## Search among crystals of space group C2/m for a target transverse speed of sound

Which of 12 crystals of space group C2/m has a transverse speed of sound of 1.632 km/s, within 0.060 km/s? I calculated the transverse speed of sound with PBEsol in GPAW, one candidate at a time.

The table below lists the mean nearest-neighbour distance of each candidate, taken from earlier calculations.

```json
[
  {"candidate": "Li2LuBiS4", "mean nearest-neighbour distance (Å)": 2.6781},
  {"candidate": "NaLiY2Se4", "mean nearest-neighbour distance (Å)": 2.8452},
  {"candidate": "ScInCu2O4", "mean nearest-neighbour distance (Å)": 1.9092},
  {"candidate": "LiAsSe2", "mean nearest-neighbour distance (Å)": 2.4935},
  {"candidate": "SiGePb", "mean nearest-neighbour distance (Å)": 2.4993},
  {"candidate": "K4AgAuAs2", "mean nearest-neighbour distance (Å)": 2.9366},
  {"candidate": "SrCaMg4Sb4", "mean nearest-neighbour distance (Å)": 2.9248},
  {"candidate": "ScAlO3", "mean nearest-neighbour distance (Å)": 1.8347},
  {"candidate": "Sr2HfSnO6", "mean nearest-neighbour distance (Å)": 2.1474},
  {"candidate": "Sr2BiSbO6", "mean nearest-neighbour distance (Å)": 2.1297},
  {"candidate": "NaLiS2", "mean nearest-neighbour distance (Å)": 2.3931},
  {"candidate": "AlGaS3", "mean nearest-neighbour distance (Å)": 2.2892}
]
```

I relied on a trend seen in earlier results for crystals of space group C2/m: where the mean nearest-neighbour distance is larger, the transverse speed of sound mostly falls.

1. A first run for Sr2BiSbO6 gives 2.582 km/s.
2. Since the result is too high, the next candidate has a larger mean nearest-neighbour distance. I chose SiGePb (2.4993 Å), which gives 2.126 km/s.
3. A straight line through the last two results puts the target at a mean nearest-neighbour distance of about 2.8997 Å. Of the remaining candidates, SrCaMg4Sb4 comes nearest, at 2.9248 Å. It gives 2.575 km/s.
4. Here the result for SrCaMg4Sb4 went against the rule of thumb, away from the target. Since the mean nearest-neighbour distance does not settle it, the search continues. Since the result is too high, the next candidate has a larger mean nearest-neighbour distance. I chose K4AgAuAs2 (2.9366 Å), which gives 1.638 km/s.

I therefore take this crystal as the answer to the search, after four runs in total.